Screening crystals of three elements by shear modulus

Goal of this workflow: among 14 crystals of three elements, find one whose shear modulus is within 3.0 GPa of 73.1 GPa. The candidates are calculated one at a time in UPET at the PET-MAD-S 1.6 level.

Earlier calculations give the mean nearest-neighbour distance of all candidates, collected in the following table.

| candidate | structure | mean nearest-neighbour distance (Å) |
|---|---|---|
| MoGeS4 | Imma | 2.41 |
| Nb3WSi2 | C2 | 2.57 |
| InBP2 | P3m1 | 2.13 |
| CdGeN2 | R3m | 1.92 |
| CaMgS2 | Imma | 2.69 |
| Ga2BP3 | Cmc2_1 | 2.11 |
| Cd5Se4S | Immm | 2.79 |
| TiNbSi4 | P2_1/m | 2.49 |
| K6HgTe4 | P6_3mc | 3.22 |
| Zr3Ge3N8 | R3 | 1.89 |
| Al8Cu3Ru | C222 | 2.53 |
| ZnCd4Se5 | Imm2 | 2.57 |
| ZrNF | half-Heusler | 2.24 |
| YCdPd | half-Heusler | 2.87 |

In earlier results for crystals of three elements, the shear modulus was mostly lower where the mean nearest-neighbour distance was larger. We use that to pick the next candidate.

First up is ZnCd4Se5. The calculation gives a shear modulus of 17.5 GPa.

Too low, so we pick a candidate with a smaller mean nearest-neighbour distance. Zr3Ge3N8 has 1.89 Å and gives 71.4 GPa.

The result lies within the tolerance, which makes this crystal the answer.